The question is at which biaxial strain in the (0001) plane the volume per atom of GaSe (P-6m2) reaches 25.297 Å³, within 0.060 Å³. I answer it with PBE+D3(BJ) calculations in GPAW 26.7.0. I can run the calculations only at the following settings: 0, +1, +2 and +3 %.

Run 1 is at 0 %. It gives 24.539 Å³. The result so far is too low. Since stretching a crystal usually gives it more volume, I move to +2 %, which gives 25.185 Å³. The value moved toward the target without reaching it, so I continue to +3 %. It gives 25.505 Å³. I stop here with no setting inside the tolerance. The results for the adjacent settings +2 % and +3 % lie on either side of 25.297 Å³. Of these, +2 % comes closer, at 25.185 Å³. Interpolating linearly between them, I would expect the target at about +2.4 %.